Search among crystals of three elements for a target volume per atom

A volume per atom of 13.066 Å³, to within 0.200 Å³, is the aim of a search among 12 crystals of three elements. Candidates are calculated one at a time with CHGNet 0.3.0 in the chgnet package. The mean atomic mass of each candidate is already known and is listed below.

```
candidate         structure  mean atomic mass (u)
HfSnO4               P4/mmm                 60.20
TiV3O8                 C2/m                 27.39
Ni3TeO6                  R3                 39.97
ScPdSb         half-Heusler                 91.05
Fe2SiSn               P-6m2                 64.62
In6TeO12                R-3                 53.08
CoNiSi4                R-3m                 38.33
AlHgO2                 R-3m                 64.89
Hf3SnO8               P-4m2                 65.18
MgCd3O4               Pm-3m                 53.19
SrFeO3     cubic perovskite                 38.29
HfMoSi                 Pnma                100.84
```

It is known from earlier results for crystals of three elements that the volume per atom is mostly larger when the mean atomic mass is higher. The search is directed accordingly.

Ni3TeO6 is calculated first and yields 10.751 Å³. The value lies below the target. The next candidate, MgCd3O4, has a higher mean atomic mass (53.19 u) and yields 12.870 Å³. This crystal is therefore the one sought, and the search is ended.